Adjusting biaxial strain in the (0001) plane to reach a target mean nearest-neighbour distance for SnC (P6_3mc)

At which biaxial strain in the (0001) plane does the mean nearest-neighbour distance of SnC (P6_3mc) come to 2.2132 Å within 0.0006 Å? This was determined from a series of PBE calculations performed with the unnamed code. Runs are available at 0, +1.2, +2.4 and +3.6 % and at no other settings.

The initial setting of 0 % results in 2.2005 Å. The value obtained so far is too low. Since stretching a crystal usually moves its atoms apart, the next run was made at +1.2 %, which gives 2.2089 Å.

The change is in the correct direction but too small. A run at +2.4 %, further along, gives 2.2115 Å. The last two values, joined by a straight line, point to about +3.2 %. Since +3.6 % is the closest available setting, it was used next and gives 2.2134 Å. As this falls within the tolerance, the search stops, having taken four runs in total.

The following table gives every run mentioned above, in the sequence in which the runs were carried out.

```
strain (%)  mean nearest-neighbour distance (Å)
0                                        2.2005
1.2                                      2.2089
2.4                                      2.2115
3.6                                      2.2134
```